An electron affinity of 4.025 eV is wanted, within 0.100 eV. The candidates are 12 films with (110) faces. Each is calculated in turn, with SCAN in VASP. Before these calculations, the structures had been relaxed with PBE. For each candidate, band gap has already been calculated. The results are given in the table.

| candidate | crystal structure | film | band gap (eV) |
|---|---|---|---|
| Ga5Bi2Sb3(110) | – | 11 Å, Bi at the surface | 0.297 |
| Sn4PbTe5(110) | I4/mmm | 9.7 Å | 0.400 |
| Mg2Si(110) | – | 11 Å, Mg at the surface | 0.517 |
| CsCl(110) | rock salt | 22.5 Å | 4.849 |
| NaBr(110) | rock salt | 6.4 Å | 4.119 |
| TiSnO4(110) | I4_1md | 9.5 Å | 2.751 |
| InSb(110) | – | 9 Å, Sb at the surface | 0.740 |
| LaOF(110) | half-Heusler | 10.2 Å | 4.250 |
| KAg3Se2(110) | C2/m | 12.7 Å | 1.773 |
| MgSiN2(110) | I-42d | 9.8 Å | 2.993 |
| KCl(110) | rock salt | 13.5 Å | 5.059 |
| InAs(110) | zinc blende | 6.6 Å | 0.713 |

Earlier results for films with (110) faces show that those with a larger band gap mostly have a smaller electron affinity. This is used to guide the choice.

For NaBr(110), taken first, an electron affinity of 1.976 eV is found. Too low a value is found. Next comes KAg3Se2(110), whose band gap is smaller, at 1.773 eV. The result is 3.216 eV. The value is too low. The next candidate, InSb(110), has a smaller band gap (0.740 eV). For it, 3.961 eV is obtained. This crystal is accordingly the one looked for, and no further crystals are examined.